The question here is which biaxial strain in the (0001) plane brings the volume per atom of MnCdSeS (R3m) to 19.190 Å³ within 0.040 Å³. It is answered with PBEsol calculations in the unnamed plane-wave code. At settings other than -2, -1, 0, +1 and +2 %, no runs could be done.

We start at 0 %, which gives 19.275 Å³. Up to this point the value was too high. It is known that stretching a crystal usually gives it more volume, so the search moved to -2 % and obtained 18.880 Å³. The runs at -2 % and 0 % enclose the target, so we continue at -1 % in between. This gives 19.076 Å³. The target of 19.190 Å³ lies between the results for -1 % and 0 %, which are neighbours among the available settings. Neither result is within the tolerance, so the search found no matching setting. The nearest is 0 % at 19.275 Å³, and linear interpolation puts the target at about -0.4 %.